Here there are 9 crystals that contain cadmium, and the goal is the one whose effective hole mass comes to 0.776 mₑ, within 0.030 mₑ. Each candidate is calculated separately with PW91, using GPAW. All crystal structures had been relaxed with PBE before these calculations were run. Each candidate's band gap is already known from earlier calculations, and the table below lists them:

```json
[
  {"candidate": "CdPbS2 (P3m1)", "band gap (eV)": 1.25},
  {"candidate": "MgCdSn2O6 (R3)", "band gap (eV)": 1.61},
  {"candidate": "ZnBe2Cd4HgSe8 (Cm)", "band gap (eV)": 0.65},
  {"candidate": "Cd8TeSe7 (P3m1)", "band gap (eV)": 0.42},
  {"candidate": "Li2CdSiTe4 (I-4)", "band gap (eV)": 1.68},
  {"candidate": "Mg3CdHg2Te6 (Pm)", "band gap (eV)": 0.47},
  {"candidate": "Cd2TeS (Cm)", "band gap (eV)": 0.41},
  {"candidate": "Zn2CdHgTe4 (Cm)", "band gap (eV)": 0.32},
  {"candidate": "ZnCd3Se4 (Cm)", "band gap (eV)": 0.58}
]
```

Among earlier results for crystals that contain cadmium, those with a larger band gap mostly have a larger effective hole mass, so that is what guides the choice here.

We start with Zn2CdHgTe4, and its effective hole mass comes out as 0.112 mₑ.

The value is too low. The next choice is therefore ZnBe2Cd4HgSe8, which has a larger band gap of 0.65 eV, and its result is 0.218 mₑ.

We're below the target, so we pick CdPbS2, whose band gap of 1.25 eV is larger. That gives 0.792 mₑ.

That matches the target of 0.776 mₑ, so this is the crystal the search was after.